Among crystals that contain hafnium, a crystal with the wanted minimum direct gap

Out of 15 crystals that contain hafnium, we want the one with a minimum direct gap of 1.23 eV within 0.10 eV. The minimum direct gap comes from r2SCAN calculations in VASP, done candidate by candidate. The following table collects the formation energy of the candidates from earlier calculations.

```
candidate,formation energy (eV/atom)
KLaHf2O6 (I-42m),-3.6267
HfTiS4 (Cmmm),-1.5377
Zr3HfO8 (Pmm2),-3.8013
Hf2SN2 (P6_3/mmc),-2.0786
Mg4HfTiS8 (P222_1),-1.6427
HfSiO4 (P-3m1),-3.1373
HfTiPb2O6 (P4/mmm),-2.6834
HfGeSO2 (P4/mmm),-1.8759
HfSiO4 (Cmmm),-3.2241
Zr2HfO6 (P-3m1),-3.7795
Hf3Ge3N8 (C2),-0.9351
MgHfTiPbO6 (F-43m),-2.7559
BaZrHfSnO6 (I-4),-3.1595
ZrHf3S8 (P-42m),-1.5521
Hf2SiSnO8 (Imm2),-3.0509
```

Among crystals that contain hafnium, a higher formation energy mostly goes with a smaller minimum direct gap, according to earlier results. This tells us where to look first.

1. For Hf2SN2, the first candidate, the minimum direct gap is 2.33 eV.
2. The result is above the target. We move to a higher formation energy and pick HfTiS4 (−1.5377 eV/atom), which gives 0.20 eV.
3. Fitting a straight line to the last two results gives an estimated formation energy of −1.7993 eV/atom. HfGeSO2, at −1.8759 eV/atom, is the best match left. It yields 1.26 eV.

That is close enough to 1.23 eV, and this crystal is the one we were after.